Runs with PBEsol in the unnamed plane-wave code are used to find the biaxial strain in its plane at which the film height of TiTeS (single layer) equals 3.09 Å within 0.01 Å. Calculations are available only at the following settings: 0, +1, +2 and +3 %.

A first calculation at 0 % yields 3.12 Å. Starting at an extreme setting gave a value above the target. The remaining candidates therefore all lie on one side, and +2 % is tried next. The result is 3.05 Å. From the last two runs, a linear estimate gives about +0.9 %. The closest available setting, +1 %, yields 3.09 Å. The search is complete, since the result now meets the target of 3.09 Å within the tolerance. It used three runs.

The runs described above are gathered here, with the earliest first.

| strain (%) | height (Å) |
|---|---|
| 0 | 3.12 |
| 2 | 3.05 |
| 1 | 3.09 |